The task is to find the biaxial strain in the (0001) plane at which the volume per atom of ZrHf2Te3Se3 (P3m1) reaches 26.47 Å³, within 0.04 Å³, using PBE+D3(BJ) calculations in the unnamed code. Only the settings -1, -0.5, 0, +0.5 and +1 % were available for the runs.

Starting at 0 %, the calculation gives 26.56 Å³. It is known that stretching a crystal usually gives it more volume. With the current value too high, this points to −0.5 %, and the result there is 26.35 Å³. Since the target of 26.47 Å³ falls between the results for −0.5 % and 0 %, and no setting lies between these two, no run can meet the tolerance. Setting 0 % gives the closest value, 26.56 Å³. Interpolating linearly, the target would be reached at about −0.21 %.